**Screening of crystals of space group R-3m by longitudinal speed of sound**

This entry records a search among 11 crystals of space group R-3m for one with a longitudinal speed of sound of 5.45 km/s, to within 0.10 km/s. Candidates are calculated one after another using MACE-MPA-0 in MACE. The mean atomic mass is already known for every candidate and is listed below.

| candidate | mean atomic mass (u) |
|---|---|
| Hf2Nb2MoC5 | 69.88 |
| TiCo4Mo | 63.26 |
| Mg2Ga3InO8 | 35.76 |
| In4AsP3 | 78.39 |
| CoNiCu2 | 61.18 |
| Hf5B4C | 94.77 |
| NaBiO2 | 65.99 |
| Hf2FePt3 | 166.34 |
| Zr2FePt3 | 137.26 |
| Ti2FePt3 | 122.80 |
| MgCd4O5 | 55.39 |

Among crystals of space group R-3m, a higher mean atomic mass has in earlier results mostly gone with a lower longitudinal speed of sound, and the selection is made accordingly.

1. The first calculation, for In4AsP3, yielded 4.43 km/s.
2. Too low. Following the rule of thumb, Mg2Ga3InO8 was chosen next for its lower mean atomic mass of 35.76 u, and it gave 6.87 km/s.
3. The straight line through the two latest results met the target at a mean atomic mass of about 60.57 u, and CoNiCu2, at 61.18 u, was the nearest candidate left. It gave 5.44 km/s.

The result matches the target of 5.45 km/s, so this is the crystal that was looked for. The search took three runs.